We want a crystal among 14 crystals that contain tin whose mean nearest-neighbour distance is 3.1822 Å to within 0.0400 Å. Each candidate is calculated separately with PET-OMAD-S in UPET. Known values of mean atomic mass for all candidates:

| candidate | mean atomic mass (u) |
|---|---|
| Si3Ge2SnC2 (Cmm2) | 47 |
| SnC (rock salt) | 65 |
| WSnS5 (I4mm) | 66 |
| Si4GeSn2C5 (Cm) | 40 |
| La2ZnPd2Sn (Pc) | 112 |
| Si4Ge3SnC2 (Cm) | 47 |
| Si2GeSn (R3m) | 62 |
| SnPb3Te4 (P4/mmm) | 156 |
| PdSn (Pnma) | 113 |
| Ge9Sn (Imm2) | 77 |
| ZnSnO3 (R-3) | 46 |
| ZnSn2Te3 (P-3m1) | 114 |
| SiGeSn2 (P-4m2) | 85 |
| MgSnPb4Se6 (P2/m) | 120 |

The choice follows a trend from earlier results for crystals that contain tin: where the mean atomic mass is higher, the mean nearest-neighbour distance is mostly larger as well.

1. The first candidate is ZnSn2Te3, with a mean nearest-neighbour distance of 2.9979 Å.
2. The last result is below the target, so MgSnPb4Se6 follows, whose mean atomic mass of 120 u is higher. It yields 2.9296 Å.
3. The rule of thumb fails for MgSnPb4Se6, whose result is further from the target. Since the mean atomic mass does not tell the whole story, the search continues. Since the value falls short of the target, we pick SnPb3Te4, with a higher mean atomic mass of 156 u. Its result is 3.1881 Å.

With this result, the crystal fits the target of 3.1822 Å, and no further candidates are needed. The search took three runs.